At which share of Ge replaced by Si does the lattice parameter c of Ge2N2O (Cmc2_1) come to 5.20 Å, within 0.02 Å? Calculations with PBE in CP2K answer the question. A run is possible at 0, 25, 50, 75 and 100 %, and at no setting in between or beyond.

A first run at 100 % returns 4.89 Å. A value that is too low at the outermost setting leaves only one direction open. The search therefore tries 50 % next and obtains 5.03 Å.

The direction is right but the step is too small. A run further on, at 25 %, gives 5.11 Å. That step points the right way but falls short, so we go further, to 0 %, which yields 5.19 Å. This lies within the tolerance, so the search stops.

The table below gives each run in the sequence in which it took place.

```
share replaced (%)	c (Å)
100	4.89
50	5.03
25	5.11
0	5.19
```